## How to search crystals of space group P4/mmm for a target elastic constant C11

Our goal is a crystal with an elastic constant C11 of 265.8 GPa, within 10.0 GPa, chosen from 14 crystals of space group P4/mmm. The calculations use MACE-MPA-0 in MACE, and we run them for one candidate at a time.

For each candidate, the mean nearest-neighbour distance is already known from earlier calculations. The table that follows lists them.

| candidate | mean nearest-neighbour distance (Å) |
|---|---|
| SrCaSn2O6 | 2.21 |
| AlCdNi6C2 | 2.05 |
| TiTaB2 | 2.27 |
| BaSrCuTeO2 | 2.50 |
| LaYGa2O6 | 2.10 |
| Mn2InAu | 2.80 |
| YPtSn2 | 3.14 |
| Mn2ZnNi3 | 2.52 |
| BaYAg2O5 | 2.24 |
| SrPbO2 | 2.60 |
| Sr2ZrRuO6 | 2.18 |
| Sc2AlGaN4 | 2.16 |
| Nb2CoRu | 2.71 |
| MnFeNi5Pd | 2.51 |

Among crystals of space group P4/mmm, a larger mean nearest-neighbour distance mostly goes together with a lower elastic constant C11, as earlier results show. This gives us a useful hint for choosing the next candidate. We start with LaYGa2O6, whose elastic constant C11 comes out as 305.9 GPa. To bring the value down, a crystal with a larger mean nearest-neighbour distance is needed. SrCaSn2O6, with a mean nearest-neighbour distance of 2.21 Å, gives 279.7 GPa. A linear estimate from the last two results suggests a mean nearest-neighbour distance of about 2.27 Å. Among the crystals still left, TiTaB2 is nearest, at 2.27 Å. Its result is 421.7 GPa. This is further from the target than before, which the rule of thumb did not predict for TiTaB2. Clearly, other things besides the mean nearest-neighbour distance play a part. We keep searching. Since the value exceeds the target, the next candidate should have a larger mean nearest-neighbour distance. The calculation for Nb2CoRu, whose mean nearest-neighbour distance is 2.71 Å, gives 269.9 GPa. This falls within the tolerance, so the search is complete after four runs, and this crystal is our answer.